The question is at which biaxial strain in the (0001) plane the strain normal to the plane of CsTlPb2F6 (R3) reaches -1.3 %, within 0.1 %. I answered it with PBE calculations in VASP. Settings other than -1, -0.5, +0.5 and +1 % cannot be run.

I started at -0.5 %, which gives 0.7 %.

The value so far is too high. Since a crystal that is stretched in a plane usually gets thinner across it, the next run was +1 %, which gave -1.3 %.

The result is within the tolerance. The search is finished after two runs.